The aim here is to find the biaxial strain in the (001) plane at which the minimum direct gap of Sr2TiSnO6 (Fm-3m) reaches 2.99 eV within 0.01 eV, using PBE calculations in CP2K. Each structure entered these calculations after a prior relaxation with PBEsol. Runs are available at -2, -1, 0, +1 and +2 % and at no other settings, which means the setting in question can only be one of these.

The initial run is made at 0 % and gives 3.18 eV. Being too high, this value calls for a second run to settle the direction, made at +1 % and giving 3.08 eV. A straight line through the last two runs reaches the target at about +1.9 %, so the nearest available setting, +2 %, is taken next and gives 2.99 eV. The result is within the tolerance of the target, which concludes the search.